The minimum direct gap of crystals that contain germanium: a targeted search

Which of 13 crystals that contain germanium has a minimum direct gap of 4.008 eV, within 0.200 eV? The minimum direct gap was calculated for one candidate at a time with PBE+D3(BJ) in VASP. Structural relaxation was carried out beforehand with PBEsol, and the resulting structures were used without further change. Each candidate is listed below together with its known mean atomic mass.

| candidate | structure | mean atomic mass (u) |
|---|---|---|
| SiGeN2O | P2_1 | 29 |
| SiGe3O8 | R-3 | 31 |
| In2SiGeO7 | Cm | 40 |
| Si3GeO8 | C2 | 24 |
| MgGeO3 | Cmcm | 29 |
| Si2GeO6 | C222 | 25 |
| MgGeO3 | C2/c | 29 |
| ZnCdGeO4 | Imma | 45 |
| Si5GeN8 | I-4 | 23 |
| SiGeSn2O8 | Pmmm | 39 |
| Si3Ge3N8 | Pm | 30 |
| MgGeO3 | R-3 | 29 |
| RbGeI2Br | Cm | 98 |

Within crystals that contain germanium, the mean atomic mass and the minimum direct gap have mostly moved in opposite directions in earlier results, those with a higher mean atomic mass having a smaller minimum direct gap. The next candidate is chosen accordingly.

1. The first candidate is SiGeSn2O8, whose minimum direct gap comes out as 1.114 eV.
2. The next candidate is Si5GeN8, selected for its lower mean atomic mass of 23 u, since the previous value was too low. Its result is 3.838 eV.

This is the crystal that was looked for, and the search concludes after two runs.